# Picking out a crystal of wanted formation energy from crystals that contain niobium

We search 12 crystals that contain niobium for one with a formation energy of −0.413 eV/atom, within 0.060 eV/atom, computing candidates one by one with PET-OMat-S in UPET.

Below, each candidate is listed with its mean nearest-neighbour distance from earlier calculations.

| candidate | structure | mean nearest-neighbour distance (Å) |
|---|---|---|
| TiNbCo8W2 | P3m1 | 2.459 |
| Ta2Nb3C5 | P-6m2 | 2.274 |
| Nb3Bi | Pm-3n | 2.778 |
| Nb2Cu | P4/mmm | 2.611 |
| NbCrW2As2 | P4mm | 2.618 |
| Ba4NbSbS8 | C2/m | 2.689 |
| NbSi2 | Fddd | 2.569 |
| HfNb2CN2 | C2/c | 2.195 |
| TaNbNi6 | P4/mmm | 2.594 |
| Ti3NbMn4 | C2/m | 2.582 |
| Nb4MoCN4 | R3m | 2.189 |
| Hf2Ti2NbN5 | I4mm | 2.177 |

Guiding the search is a trend seen earlier in crystals that contain niobium, whose members with a larger mean nearest-neighbour distance mostly show a higher formation energy.

A first run on HfNb2CN2 yields −1.107 eV/atom. The value lies below the target. Next is TiNbCo8W2, whose mean nearest-neighbour distance of 2.459 Å is larger, and it gives −0.100 eV/atom. Above target, so we choose a smaller mean nearest-neighbour distance. Ta2Nb3C5 (2.274 Å) gives −0.178 eV/atom. In short, no crystal was found for the target of −0.413 eV/atom after three runs. Judging by the results and the search rule, the mean nearest-neighbour distance should lie between 2.195 Å and 2.274 Å, and no candidate left untried lies there. The closest so far is Ta2Nb3C5's −0.178 eV/atom.